To find out which pressure gives InN (zinc blende) a density of 7.532 g/cm³, within 0.030 g/cm³, we carry out a series of PBEsol calculations in the unnamed plane-wave code. Calculations are available only at the following settings: 0, 5, 10 and 15 GPa.

The first run, at 0 GPa, gives 6.901 g/cm³. The value so far is too low. Since pressure raises the density, the next setting to try is 5 GPa, which gives 7.140 g/cm³.

A linear estimate from the last two points puts the target near 13.2 GPa, so we run at 15 GPa, the closest setting, and obtain 7.550 g/cm³. This is within the tolerance, so the search ends here after three runs.